## Tuning the strain normal to the plane of Si3GeO8 (Cmmm) by biaxial strain in the (010) plane

For Si3GeO8 (Cmmm), the biaxial strain in the (010) plane is varied until the strain normal to the plane is within 0.08 % of −0.63 %. The runs use PET-MAD-S 1.6 in UPET. Only the following settings can be computed: -3, -1.5, +1.5 and +3 %.

The initial run is at −1.5 %. It gives 0.42 %. So far the result is too high. It is known that a crystal that is stretched in a plane usually gets thinner across it. This points to +3 % as the next setting, and it gives −0.77 %. With the target bracketed by −1.5 % and +3 %, the next setting is +1.5 %. The result is −0.39 %. The target of −0.63 % lies between the results for the neighbouring settings +1.5 % and +3 %. Neither result is within the tolerance, so the search ends without a match. The closest is +3 % at −0.77 %, and linear interpolation places the target near +2.4 %.